The aim was an in-plane stress of 2.8 GPa for Mo2Se3S (P3m1), to within 0.7 GPa, by adjusting the biaxial strain in the (0001) plane. The calculations used PET-OMat-S+D3(BJ) in UPET. No settings other than -3, -1.5, +1.5 and +3 % can be used for the runs.

At -3 %, the calculation gives -7.4 GPa. At this point the result is too low. It is known that more stretching needs more tensile stress, so the search moves to +1.5 %. This gives 3.2 GPa. This meets the target within the tolerance. The search is complete after two runs.